A crystal with a mean nearest-neighbour distance of 2.015 Å, within 0.040 Å, is sought among 12 crystals of space group Immm. One candidate at a time is calculated with PET-MAD-S 1.6 in UPET.

The mean atomic mass of each candidate is already known and is listed below.

```
candidate	mean atomic mass (u)
HfNb4N5	62.01
LiC	9.48
AgRu3	102.77
VNi2	56.11
TiTaSi2	71.25
Pb5Se4S	138.39
Ta2NbC3	81.81
TiNbSi2	49.24
NbPd2	101.92
PtRu2	132.41
TiVSi2	38.74
Ba2SrS3	76.41
```

We rely on a trend found in earlier results for crystals of space group Immm. A higher mean atomic mass there mostly comes with a larger mean nearest-neighbour distance. This trend informs which candidate to try.

Candidate 1 is AgRu3. Its mean nearest-neighbour distance is 2.580 Å.

The result is above the target. A lower mean atomic mass is chosen next: TiNbSi2, with 49.24 u, which gives 2.580 Å.

This result is too high, so the next candidate should have a lower mean atomic mass. It is LiC, with a mean atomic mass of 9.48 u, and gives 1.731 Å.

The result is below the target. A higher mean atomic mass is chosen next: TiVSi2, with 38.74 u, which gives 2.548 Å.

By the search rule and the results so far, the wanted crystal should have a mean atomic mass from 9.48 u to 38.74 u. Among the untried candidates, none has a mean atomic mass in this range. The search therefore ends here. The closest result is 1.731 Å, obtained for LiC.